The band gap of crystals of space group I-42m and the search for a target value

Here 15 crystals of space group I-42m are screened for a band gap of 4.0 eV, within 0.2 eV. The band gap of each candidate is computed separately with LDA in CP2K. The mean atomic mass of each candidate is already known and listed below.

```
candidate,mean atomic mass (u)
Al2SnPbO6,48
Ga4AsP3,56
In4AsP3,78
Si7Ge,34
AlCd2AgO4,53
YAlIn2N4,50
Na3VO4,23
Cs3VO4,64
NaAg2SbTe4,109
GaCd2AgSe4,90
Ga4GeSb2Te,90
RbLaSn2O6,56
Zr3GeO8,40
Al4AsP3,34
MgCu2SiSe4,62
```

Among crystals of space group I-42m, a higher mean atomic mass mostly goes with a smaller band gap, as earlier results show. The search uses this to choose the next candidate. The first candidate is GaCd2AgSe4. Its band gap comes out as 0.2 eV. Being below the target, this calls for a candidate with a lower mean atomic mass. Na3VO4, at 23 u, gives 3.9 eV. This crystal is therefore the one that was sought.